Selecting among crystals that contain tellurium by maximum zone-centre phonon frequency without LO shift

The question to be answered is which of 15 crystals that contain tellurium has a maximum zone-centre phonon frequency without LO shift of 939 cm⁻¹, within 10 cm⁻¹. The maximum zone-centre phonon frequency without LO shift is calculated for one candidate at a time with PBE+D3(BJ) in the unnamed plane-wave code. The following values of the mean nearest-neighbour distance are available from earlier calculations.

```
candidate    structure  mean nearest-neighbour distance (Å)
Ta2Mo2TeSe7       P3m1                                 2.58
GaInTeSe         P-6m2                                 2.61
In8TeSe6S          R3m                                 2.65
Ni2TeSe           P4mm                                 2.40
GaTe          P6_3/mmc                                 2.56
CdMoTeO6       P-42_1m                                 1.87
Li2Ga2TeSe3       P3m1                                 2.48
Bi3Te2S          P-3m1                                 2.99
HfPt3Te8          C2/m                                 2.73
BiSbTe3            R3m                                 3.06
ZrHf2Te3Se3       P3m1                                 2.74
W2Mo2TeSe7        P3m1                                 2.55
InTe               R3m                                 2.82
HgPbTeSe           R3m                                 2.82
Bi3SbTe3Se3        R3m                                 2.98
```

The selection is guided by earlier results for crystals that contain tellurium, in which a larger mean nearest-neighbour distance mostly accompanies a lower maximum zone-centre phonon frequency without LO shift.

The search is begun with ZrHf2Te3Se3, for which 245 cm⁻¹ is obtained. The value lies below the target. A candidate with a smaller mean nearest-neighbour distance is therefore needed, and Ni2TeSe, with 2.40 Å, is calculated, giving 257 cm⁻¹. This is too low, so a crystal with a smaller mean nearest-neighbour distance is taken next: CdMoTeO6, whose mean nearest-neighbour distance is 1.87 Å. It gives 939 cm⁻¹. This crystal meets the target within the tolerance, and no further candidates are examined after three runs.